Calculations with SevenNet-l3i5 in SevenNet 0.13.0 are used to determine the pressure at which the lattice parameter a of Zr2Ti2NbN5 (Immm) equals 3.143 Å, within 0.003 Å. Runs can be performed at 0, 4, 8 and 16 GPa, and at no other setting.

The first run, at 0 GPa, gives 3.159 Å.
It is known that pressure usually shortens the lattice parameters. As the value was too high, the search moved to 8 GPa, and the result was 3.128 Å.
The linear estimate from the last two runs is about 4.1 GPa. The run is made at 4 GPa, the nearest available setting, and gives 3.143 Å.
This is within the tolerance, and the search was stopped after three runs.